A crystal with a chosen minimum direct gap among crystals that contain zinc

Candidates from a set of 10 crystals that contain zinc are calculated one at a time with LDA (VWN) in FLEUR MaX-R8.1, until one shows a minimum direct gap of 1.8 eV within 0.1 eV. The structures come from a prior relaxation with LDA. The table below lists the mean atomic mass of each candidate, which is known beforehand.

```
candidate    structure  mean atomic mass (u)
Mg3ZnSe4          P3m1                 56.77
ZnSe       zinc blende                 72.18
MgZn2O3           P3m1                 33.84
MgZn2O3           Imm2                 33.84
MgZn2Se3          Imm2                 65.33
Mg3ZnO4           P3m1                 25.29
ZnCd3S4           P3m1                 66.36
ZnCdTeSe          Pmm2                 96.09
MgZnO2          P4/mmm                 30.42
MgZn2Se3          P3m1                 65.33
```

For crystals that contain zinc, earlier results link a higher mean atomic mass to a smaller minimum direct gap in most cases, which directs the search.

We start with ZnSe, whose minimum direct gap comes out at 1.3 eV.

Being below the target, this points to a crystal with a lower mean atomic mass, and Mg3ZnSe4, at 56.77 u, yields 1.8 eV.

This crystal meets the requirement, and no further candidates need checking.